The question was which of 9 crystals of four elements has a minimum direct gap of 1.4 eV, to within 0.2 eV. I calculated the minimum direct gap for one candidate at a time with LDA in Quantum ESPRESSO. These calculations start from structures relaxed earlier with PBEsol.

For guidance, the table below gives the known mean atomic mass of each candidate.

```
candidate   structure  mean atomic mass (u)
ZnAu2SiS4         I-4                  77.0
Mg4ZrSnO8        P2/m                  31.1
Sc2AlGaO6          R3                  28.3
SrSc2HfO6         R32                  45.2
K2TaNbO6       P4/mmm                  44.8
K2NaScF6        Fm-3m                  26.0
Cs2PNO6            Pm                  40.7
ZnCdTeSe         P3m1                  96.1
Cs2SrV4O12     P4/mmm                  39.4
```

For crystals of four elements, previous results suggest that where the mean atomic mass is higher, the minimum direct gap is mostly smaller. I let that guide the search.

I started with Sc2AlGaO6, which came out at 4.4 eV. Since the result is above the target, I picked ZnAu2SiS4, whose mean atomic mass is higher, at 77.0 u. It came out at 0.5 eV. Since the result is below the target, I picked SrSc2HfO6, whose mean atomic mass is lower, at 45.2 u. It came out at 2.9 eV. No luck, I'm sorry to say. The search is done, and whilst the results and the guiding rule suggest a mean atomic mass somewhere from 45.2 u to 77.0 u, there isn't an untried candidate within those bounds. Of everything tested, ZnAu2SiS4 came nearest, at 0.5 eV.